A target band gap among crystals that contain gallium

Calculations with PW91 in GPAW are used to find which of 12 crystals that contain gallium has a band gap of 0.33 eV. Candidates are taken one by one, and a deviation of up to 0.04 eV is accepted. Before these calculations, the structures had been relaxed with PBEsol. The table below gives the mean atomic mass of each candidate, known in advance.

| candidate | structure | mean atomic mass (u) |
|---|---|---|
| AlGaSbP | Pmm2 | 62 |
| GaIn3BiAs3 | Amm2 | 106 |
| GaAlSb2 | R3m | 85 |
| Ga2In2Te3Se | Fmm2 | 104 |
| AlGaInSb3 | P3m1 | 96 |
| ScGaSi2O7 | C2 | 26 |
| GaCuSe2 | I-42d | 73 |
| GaAlAs2 | Ima2 | 62 |
| GaGeSbSe4 | I-4m2 | 83 |
| GaAgTeSe | Cc | 96 |
| NaLiGa2Te4 | P-42c | 85 |
| NaLiGa2Te4 | I-42m | 85 |

The search relies on a trend seen in earlier results for crystals that contain gallium. Those with a higher mean atomic mass mostly have a smaller band gap.

1. The first candidate is Ga2In2Te3Se. Its band gap comes out as 0.00 eV.
2. The value lies below the target, so the next candidate needs a lower mean atomic mass. GaAgTeSe, with 96 u, gives 0.28 eV.
3. That is too low, so the next candidate has a lower mean atomic mass: GaAlSb2, with 85 u. It gives 0.33 eV.

This crystal meets the target, which ends the search after three runs.